## Screening of crystals of three elements for mean nearest-neighbour distance

Which of 16 crystals of three elements has a mean nearest-neighbour distance of 2.987 Å, within 0.040 Å? The mean nearest-neighbour distance is calculated for one candidate at a time with LDA in SIESTA.

The candidates, with their known mean atomic mass:

```
candidate	mean atomic mass (u)
RbAgF3 (cubic perovskite)	50.1
Cd2HgF6 (C2/m)	59.9
Al4CoNi (P4/mmm)	37.6
CdHg4Se5 (Imm2)	131.0
Re2MoO9 (I4/mmm)	51.0
NiPtGe2 (Pmc2_1)	99.8
AgSnPb (Fmmm)	144.6
ZrWC2 (P4/mmm)	74.8
W2Te3Se (Imm2)	138.2
Zn3SeS2 (Cm)	56.5
Al2BiSb (P4mm)	96.2
MgHgS2 (P3m1)	72.3
HfTiO4 (P-4m2)	48.4
AlAgO2 (R-3m)	41.7
Ga2BiSb (P-4m2)	117.5
Sb4Te5Se (C2/m)	120.4
```

Candidates are selected according to a trend among crystals of three elements: earlier results show that a higher mean atomic mass mostly goes with a larger mean nearest-neighbour distance.

The first candidate, RbAgF3, gives a mean nearest-neighbour distance of 2.312 Å. Since the value is too low, Ga2BiSb follows, with its higher mean atomic mass of 117.5 u. The result is 2.667 Å. Too low, so the search turns to a higher mean atomic mass, choosing AgSnPb (144.6 u), which gives 2.958 Å. This crystal meets the criterion, and the search concludes after three runs.